Matching a wanted formation energy within crystals of space group I4mm that contain nitrogen

The 10 crystals of space group I4mm that contain nitrogen are searched for a formation energy of 0.58 eV/atom, within 0.08 eV/atom, by calculating one candidate at a time with PBE in the unnamed code.

Earlier calculations provide the volume per atom of every candidate, listed below.

\begin{tabular}{lr}
\hline
candidate & volume per atom (Å³) \\
\hline
ZrTi3VN5 & 10.049 \\
ZrTi3NbN5 & 10.416 \\
GaInBN3 & 10.478 \\
ZrNbAlN3 & 10.636 \\
ZrNbWN3 & 11.075 \\
ZrTi3TaN5 & 10.412 \\
GaInSbN3 & 13.607 \\
ZrNbVN3 & 10.839 \\
HfTa2Nb2N5 & 11.041 \\
ZrNbCrN3 & 10.856 \\
\hline
\end{tabular}

For crystals of space group I4mm that contain nitrogen, earlier results link a larger volume per atom mostly to a higher formation energy. The search uses this to choose candidates. First candidate: ZrNbAlN3, giving -1.19 eV/atom. Too low. Next is GaInSbN3, whose volume per atom is larger at 13.607 Å³, giving 0.54 eV/atom. The result is within the tolerance, and this crystal is the one sought.